# Candidates among crystals that contain aluminium for a specified longitudinal speed of sound

This brief looks among 11 crystals that contain aluminium for one with a longitudinal speed of sound of 4.055 km/s, with a tolerance of 0.080 km/s. Runs use PET-OMat-S in UPET 0.3.1, one candidate at a time. The table shows the mean atomic mass, which is known for all candidates.

```
candidate	mean atomic mass (u)
Al4CoRh2Ru (P4mm)	59.2
TiAlAg2 (Cmcm)	72.6
TiTaAl2Co4 (P4/mmm)	64.8
AlGaInP3 (Pmm2)	50.7
Al7CuRu8 (I4/mmm)	66.3
Al9Ni2Pt (P4/mmm)	46.3
Al2Ru (Pnma)	51.7
Nb2AlAsS4 (P-3m1)	52.0
Al3P2N (Imm2)	26.2
Al3GaSb3P (R3m)	68.4
AlGaIn2Sb2As2 (Pmm2)	90.0
```

Earlier results for crystals that contain aluminium show that those with a higher mean atomic mass mostly have a lower longitudinal speed of sound. I use this to guide the choice.

Starting with Nb2AlAsS4, I obtain 5.523 km/s. Too high. I pick Al3GaSb3P, with a higher mean atomic mass of 68.4 u, and get 4.804 km/s. Drawing a straight line through the last two points, I expect the target at a mean atomic mass of roughly 85.5 u. I pick AlGaIn2Sb2As2 (90.0 u) and get 4.035 km/s. This crystal meets the target, which ends the search after three runs.